Selection of a crystal from crystals that contain iron by its density of states near the Fermi level

Among 8 crystals that contain iron, a crystal with a density of states near the Fermi level of 0.69 states/eV per atom, within 0.01 states/eV per atom, is sought. Calculations with PBEsol in Quantum ESPRESSO are carried out for one candidate after another. Below, the mean atomic mass, already known for every candidate, is listed.

```
candidate          mean atomic mass (u)
CaMnFeP2 (I-4m2)                   42.6
TiAlFe2 (Heusler)                  46.6
FeNiSe2 (P-3m1)                    68.1
CrFe2 (P-3m1)                      54.6
Fe3CoB4 (Pm)                       33.7
ZnFeO2 (P4/mmm)                    38.3
FeNi2Pt (Cmmm)                     92.1
Fe2Ni3S2 (R-3m)                    50.3
```

In the earlier results for crystals that contain iron, the density of states near the Fermi level was mostly higher for crystals whose mean atomic mass is higher. This trend guided the order in which candidates were examined.

First, Fe2Ni3S2 is calculated, giving a density of states near the Fermi level of 1.04 states/eV per atom. A crystal with a lower mean atomic mass is required, as the last value is too high. Fe3CoB4, whose mean atomic mass is 33.7 u, yields 0.70 states/eV per atom. The target 0.69 states/eV per atom is thereby met, so this crystal was taken as the one looked for.